## Screening crystals that contain tin for a prescribed minimum direct gap

A crystal with a minimum direct gap of 0.75 eV within 0.05 eV is sought among 13 crystals that contain tin. The calculations, performed one candidate at a time, employ rev-vdW-DF2 in VASP. For each candidate, the formation energy has been determined in earlier calculations. These values are collected below.

| candidate | structure | formation energy (eV/atom) |
|---|---|---|
| ZrSn3Se4S4 | P-3m1 | -0.71 |
| Sn5Se7S3 | P3m1 | -0.38 |
| Zr2Sn3Se5S5 | P3m1 | -0.88 |
| Sn2Se3S | P2_1/m | -0.38 |
| Sn2PbO3 | P2_1/m | -1.40 |
| SnS | Pnma | -0.60 |
| CaSnI2F2 | P4mm | -2.31 |
| SiSnSe2F2 | Pmn2_1 | -1.32 |
| SnPbI4 | R-3m | -0.88 |
| CdSnO2 | Imma | -1.14 |
| GeSn3Se4S4 | P-3m1 | -0.34 |
| SnO2 | rutile | -1.89 |
| MgSn5O6 | P4mm | -1.61 |

Among crystals that contain tin, previous calculations indicate that a higher formation energy generally accompanies a smaller minimum direct gap, and the selection is made accordingly. The initial candidate, SnPbI4, returns a minimum direct gap of 1.86 eV. The value lies above the target. The next candidate, GeSn3Se4S4, has a higher formation energy of -0.34 eV/atom and gives 0.35 eV. The result being too low, the search proceeds to ZrSn3Se4S4, whose formation energy of -0.71 eV/atom is lower. It returns 0.87 eV. The linear estimate based on the preceding two results gives a formation energy of roughly -0.62 eV/atom. We therefore calculate SnS (-0.60 eV/atom), the closest remaining candidate, and obtain 0.94 eV. For SnS, the value departed from the target against expectation, so the formation energy alone does not determine the outcome. The search proceeds nonetheless. With the result too high, Sn5Se7S3 is selected for its higher formation energy (-0.38 eV/atom). Its calculated value is 0.78 eV. This crystal is therefore the one sought, and the search ends after five runs.